Which of 15 crystals of three elements has an elastic constant C33 of 137.0 GPa within 20.0 GPa? Elastic constant C33 is calculated one candidate at a time with MACE-MPA-0 in MACE 0.3.16. From previous calculations, the candidates have the following mean nearest-neighbour distances:

\begin{tabular}{lrr}
\hline
candidate & structure & mean nearest-neighbour distance (Å) \\
\hline
TaCo3Ru2 & P3m1 & 2.531 \\
Co3AgW2 & R-3m & 2.531 \\
Hf3C2N & P-3m1 & 2.280 \\
Sr3GeTe & P3m1 & 3.292 \\
Zr2ZnPt & P4mm & 2.824 \\
SnSiO4 & P-42\_1m & 1.841 \\
Al2CuRu3 & P4/mmm & 2.588 \\
MnNiPt & P3m1 & 2.546 \\
In2SbP & R-3m & 2.856 \\
NiCu3Ir2 & P-3m1 & 2.569 \\
Al2Ni2Cu & P3m1 & 2.405 \\
WMoB2 & I-4m2 & 2.105 \\
Lu2BiP & R-3m & 2.848 \\
NdYO3 & P3m1 & 2.333 \\
VSiO4 & I4\_1md & 1.799 \\
\hline
\end{tabular}

The search is guided by earlier results for crystals of three elements: where the mean nearest-neighbour distance is larger, the elastic constant C33 is mostly lower.

TaCo3Ru2 first. Its elastic constant C33 comes out as 353.1 GPa. The result is too high, which points to a larger mean nearest-neighbour distance. The next candidate is therefore In2SbP, with a mean nearest-neighbour distance of 2.856 Å, and it gives 69.8 GPa. By a straight line through the last two results, the target lies near a mean nearest-neighbour distance of 2.779 Å. Zr2ZnPt, at 2.824 Å, comes nearest and gives 142.5 GPa. Match found after three runs: this crystal meets 137.0 GPa within tolerance.